At which strain along [100] under uniaxial stress does CsAuSe (Cmcm) attain a density of 5.74 g/cm³ within 0.01 g/cm³? I address this question with PBE in SIESTA. For this question I was limited to 0, +1.2, +2.4 and +3.6 %.

At +1.2 %, the first calculation yields 5.86 g/cm³. At this point my result was too high. It is known that stretching a crystal usually lowers its density, so the next setting I chose was +3.6 %, and it yielded 5.73 g/cm³. I reach the target at +3.6 % with 5.73 g/cm³, after two runs in total. Between the runs, interpolation gives about +3.42 % as the setting for exactly 5.74 g/cm³.